# A wanted minimum direct gap among crystals that contain germanium

Among 9 crystals that contain germanium, the one with a minimum direct gap of 0.880 eV, within 0.100 eV, is sought. The minimum direct gap is calculated for one candidate at a time, with rSCAN in GPAW 26.7.0. For the structures, an earlier relaxation with PBE was used. For each candidate, the mean atomic mass is known in advance. The values are as follows.

| candidate | structure | mean atomic mass (u) |
|---|---|---|
| SiGe2PbO8 | C2 | 42.38 |
| GeC | R-3m | 42.32 |
| SiGe7 | P3m1 | 67.06 |
| TiGe | zinc blende | 60.25 |
| GeSnO4 | Cmmm | 42.56 |
| Ge2TeS | Cm | 76.23 |
| ZrGe3O8 | C222 | 36.43 |
| HfGe3Sn4 | P3m1 | 108.90 |
| ZrSiGe2O8 | C2 | 32.71 |

Among crystals that contain germanium, a higher mean atomic mass has mostly been found together with a smaller minimum direct gap. The choice of candidates is guided by this.

1. A first calculation is made for HfGe3Sn4. It gives 0.286 eV.
2. Too low a value is found. Next comes Ge2TeS, whose mean atomic mass is lower, at 76.23 u. The result is 0.874 eV.

The crystal sought has therefore been found.